**Screening crystals that contain calcium for a target effective electron mass**

Among 13 crystals that contain calcium, the aim is an effective electron mass of 0.857 mₑ (tolerance 0.020 mₑ). Candidates are calculated one by one using r2SCAN in VASP. Previous calculations provide the following values of minimum direct gap for the candidates:

```json
[
  {"candidate": "Ca2NbAlO6", "structure": "Fm-3m", "minimum direct gap (eV)": 3.475},
  {"candidate": "SrCaSi", "structure": "Pnma", "minimum direct gap (eV)": 0.701},
  {"candidate": "CaZnO2", "structure": "P-6m2", "minimum direct gap (eV)": 1.696},
  {"candidate": "Ca3SiS", "structure": "P3m1", "minimum direct gap (eV)": 1.083},
  {"candidate": "K2CaC2O6", "structure": "R-3m", "minimum direct gap (eV)": 5.114},
  {"candidate": "Ca2SO", "structure": "Pmma", "minimum direct gap (eV)": 1.439},
  {"candidate": "CaHf2PbO6", "structure": "P4/mmm", "minimum direct gap (eV)": 3.559},
  {"candidate": "CaZnC2O6", "structure": "R-3", "minimum direct gap (eV)": 5.623},
  {"candidate": "Ca2HgB2O6", "structure": "R-3m", "minimum direct gap (eV)": 1.681},
  {"candidate": "CaAl2SnO6", "structure": "R32", "minimum direct gap (eV)": 1.726},
  {"candidate": "CaMg2AsP", "structure": "P3m1", "minimum direct gap (eV)": 2.693},
  {"candidate": "Ca3BiCl3", "structure": "Pm-3m", "minimum direct gap (eV)": 2.162},
  {"candidate": "CaAlInTe2S2", "structure": "C2", "minimum direct gap (eV)": 2.801}
]
```

Guided by earlier results for crystals that contain calcium, in which the effective electron mass is mostly larger where the minimum direct gap is larger, the search proceeds accordingly.

Starting with CaZnO2, we obtain an effective electron mass of 0.236 mₑ.

Too low: the next candidate needs a larger minimum direct gap. CaZnC2O6, at 5.623 eV, yields 1.012 mₑ.

Linear estimation gives a minimum direct gap of about 4.839 eV for the target. Among the candidates left, K2CaC2O6 lies nearest at 5.114 eV, and its result is 0.864 mₑ.

After three runs, this crystal is identified as the one sought.